**Dependence of the in-plane stress of Si3Ge (P3m1) on biaxial strain in the (10-10) plane**

The target is an in-plane stress of −3.990 GPa for Si3Ge (P3m1), to within 0.400 GPa. The setting varied is biaxial strain in the (10-10) plane, and each run uses Tersoff in LAMMPS. The data cover the settings -2, -1, +1 and +2 % and no others.

The search begins at +1 %, with a result of 1.843 GPa. The value so far is too high. Since more stretching needs more tensile stress, the next setting is −1 %, on the side this points to. It gives −1.932 GPa. The last two runs, joined by a straight line, point to roughly −2.1 %. −2 % is the closest setting available and yields −3.963 GPa. That result meets the target of −3.990 GPa within the tolerance, so no further runs are needed.